The goal is a crystal with a formation energy of -0.9550 eV/atom, within 0.1000 eV/atom. The candidates are 13 crystals that contain niobium. We compute them one after another with PBEsol in Quantum ESPRESSO 7.5.

The table below lists the known mean atomic mass of each candidate.

```
candidate    structure  mean atomic mass (u)
TiTaNb2N4       P4/mmm                    59
NbVS4            I-4m2                    45
Nb2AsP              Pc                    73
NbMo              Cmmm                    94
NbCuO3             R-3                    41
CaLiHfNbO6       F-43m                    41
Zr2NbGeO8         Pmm2                    40
Nb4Co4SnPb3      P-43m                   112
Nb3Ni            Pm-3n                    84
NbReW             Cmmm                   154
TaNbTeSe7           P1                    95
NbRe3             P2/m                   163
TaNbAs2P2           Cm                    81
```

Earlier results for crystals that contain niobium show that a higher mean atomic mass mostly goes with a higher formation energy. This trend guides the choice of candidates. The search begins with TiTaNb2N4. Its formation energy is -1.3659 eV/atom. The value lies below the target, so we move to a higher mean atomic mass. Nb2AsP has 73 u and gives -0.9067 eV/atom. The target, -0.9550 eV/atom, is thus met by this crystal. In total the search took two runs.